# Matching a chosen density among crystals that contain tin: a worked exercise

Our target is a density of 6.60 g/cm³, with a tolerance of 0.20 g/cm³. The candidates are 9 crystals that contain tin. We compute their densities one by one with LDA in VASP 6.6.1. Each candidate's mean atomic mass is given below. These values are known before the search begins.

| candidate | structure | mean atomic mass (u) |
|---|---|---|
| AuSn | NiAs type | 157.84 |
| SnTe | CsCl type | 123.16 |
| ZnSn2N2 | P-4m2 | 66.16 |
| KSnO3 | cubic perovskite | 41.16 |
| ZnSnP2 | I-42d | 61.51 |
| CuSn | NiAs type | 91.13 |
| CdSnAs2 | I-42d | 95.24 |
| SnS | Cmcm | 75.38 |
| SnO2 | P6_422 | 50.24 |

Earlier results give us a guide for crystals that contain tin. The mean atomic mass and the density mostly rise together in them. So a higher mean atomic mass points to a higher density.

1. The first candidate is CuSn. Its density comes out as 8.52 g/cm³.
2. We are above the target. We therefore move to a lower mean atomic mass. The candidate ZnSn2N2 has 66.16 u and gives 6.54 g/cm³.

This is within the tolerance. So this crystal is the one we were looking for.